To find which of 13 crystals that contain antimony has a longitudinal speed of sound of 4.634 km/s, within 0.050 km/s, we run PBEsol calculations in the unnamed plane-wave code on one candidate at a time. We start from the mean nearest-neighbour distance values of the candidates, which come from earlier calculations:

<table>
<tr><th>candidate</th><th>mean nearest-neighbour distance (Å)</th></tr>
<tr><td>B3SbAsP (Cm)</td><td>2.02</td></tr>
<tr><td>YScSb (P4/nmm)</td><td>3.05</td></tr>
<tr><td>BaSr3Sb2O (I4mm)</td><td>2.88</td></tr>
<tr><td>In6SbAs3P2 (P3m1)</td><td>2.61</td></tr>
<tr><td>Zn3Ga3SbAs2S3 (Cm)</td><td>2.38</td></tr>
<tr><td>Zn3Al3SbAs2Se3 (Cm)</td><td>2.45</td></tr>
<tr><td>In2SbAs (P3m1)</td><td>2.69</td></tr>
<tr><td>AlGaInSb2P (C222_1)</td><td>2.56</td></tr>
<tr><td>Al2GaInSbAs3 (Cm)</td><td>2.50</td></tr>
<tr><td>Ga5Sb4As (R3m)</td><td>2.58</td></tr>
<tr><td>SrLi2CdSb2 (Pmc2_1)</td><td>2.90</td></tr>
<tr><td>InSb (zinc blende)</td><td>2.82</td></tr>
<tr><td>AlInBSb3 (Imm2)</td><td>2.53</td></tr>
</table>

Earlier results for crystals that contain antimony show that those with a larger mean nearest-neighbour distance mostly have a lower longitudinal speed of sound. We use this to guide the choice.

First comes In2SbAs: 3.700 km/s.

This lies below the target. A crystal with a smaller mean nearest-neighbour distance comes next, namely Zn3Al3SbAs2Se3 (2.45 Å), and the result is 4.797 km/s.

From the last two results, a linear estimate gives a mean nearest-neighbour distance of about 2.49 Å. We take Al2GaInSbAs3, the nearest remaining crystal at 2.50 Å, and get 4.692 km/s.

This lies above the target. A crystal with a larger mean nearest-neighbour distance comes next, namely AlInBSb3 (2.53 Å), and the result is 4.238 km/s.

After four runs, we stop. The results and the search rule point to a mean nearest-neighbour distance between 2.50 Å and 2.53 Å for the wanted crystal. No candidate left untried has a value there. The nearest we found was 4.692 km/s, for Al2GaInSbAs3.